For Ge (diamond), we vary the strain along [001] under uniaxial stress and calculate the minimum optical phonon frequency with PBE in CP2K until it meets 266 cm⁻¹, within 1 cm⁻¹. The available runs cover -2, -1, +1 and +2 % and no other settings.

At -1 %, the first calculation yields 272 cm⁻¹. Too high, and with only one run the right direction is unclear, so we probe +2 %, which returns 265 cm⁻¹. The result matches the target of 266 cm⁻¹ within the tolerance, and the search stops after two runs.